This search looks among 10 sheets that contain bismuth for one whose band gap is 0.88 eV within 0.05 eV, calculating candidates one by one with vdW-DF-C09 in SIESTA.

Earlier calculations provide the mean nearest-neighbour distance for every candidate, as summarised below.

```
candidate                    form  mean nearest-neighbour distance (Å)
BiSbSe3      parallel, Se over Sb                                2.881
GeBi2Te3Se               2 layers                                3.003
GeBi2Te2Se2          single layer                                2.931
SnBi2Te4             single layer                                3.107
BiSbTe3                  2 layers                                3.065
SrBi2Te4             single layer                                3.157
GeBi2Te4             single layer                                3.040
PbBi2Te4             single layer                                3.134
VBiC2                    2 layers                                2.105
Bi2Te3                   2 layers                                3.112
```

The choice of candidates was guided by earlier results for sheets that contain bismuth, in which a larger mean nearest-neighbour distance mostly came with a larger band gap.

1. We begin with SrBi2Te4, which gives 1.28 eV.
2. This is too high, so a crystal with a smaller mean nearest-neighbour distance comes next: BiSbSe3, whose mean nearest-neighbour distance is 2.881 Å. It gives 0.50 eV.
3. Following a linear estimate of about 3.015 Å for the mean nearest-neighbour distance, we choose GeBi2Te3Se, the closest remaining candidate at 3.003 Å, and obtain 0.00 eV.
4. The result for GeBi2Te3Se moved away from the target, against the rule of thumb, so the mean nearest-neighbour distance is not all that counts. The search continues. Since the result lies below the target, we turn to a crystal with a larger mean nearest-neighbour distance, namely PbBi2Te4 (3.134 Å), which yields 1.13 eV.
5. From the last two results, a linear estimate suggests a mean nearest-neighbour distance of about 3.105 Å. Among the remaining crystals, SnBi2Te4 (3.107 Å) lies nearest and gives 0.87 eV.

That places it within the tolerance, and the search concludes after five runs.